# Finding the biaxial strain in the (001) plane that sets the energy of the first bright exciton of ZnO2 (Pa-3)

Which biaxial strain in the (001) plane brings the energy of the first bright exciton of ZnO2 (Pa-3) to 3.529 eV? We accept results within 0.006 eV. Each run is done with VASP 6.6.1 at the HSE06+BSE level. Structure relaxation was done separately, with HSE06. The list of possible settings is fixed: 0, +1, +2 and +3 %. Runs at other settings are not possible.

Starting point: 0 %. This gives 3.583 eV. Run one sat at the edge of the available settings. The value it gave was too high. So the search can only move one way from here. Next up is +1 %, which gives 3.546 eV. The last change helped but did not reach the target. We go further, to +2 %, and get 3.516 eV. The target of 3.529 eV lies between the results for +1 % and +2 %. These two settings are neighbours. Neither result falls within the tolerance. The nearest is +2 %, at 3.516 eV. A linear estimate puts the matching setting at about +1.6 %.